Question: at which strain along [1-100] under uniaxial stress does the minimum direct gap of WSeS (P-3m1) reach 1.228 eV, within 0.010 eV? I answer it with GFN1-xTB calculations in tblite. My calculations are restricted to -1.2, 0, +1.2 and +2.4 %, so the answer has to come from those runs.

I start at 0 %, which gives 1.311 eV.

Too high, and the direction is unknown after one run. Second run at −1.2 %: 1.386 eV.

The linear estimate from the last two runs is about +1.3 %. Nearest setting available: +1.2 %. Result: 1.234 eV.

The result matches the target of 1.228 eV closely enough, so I end the search.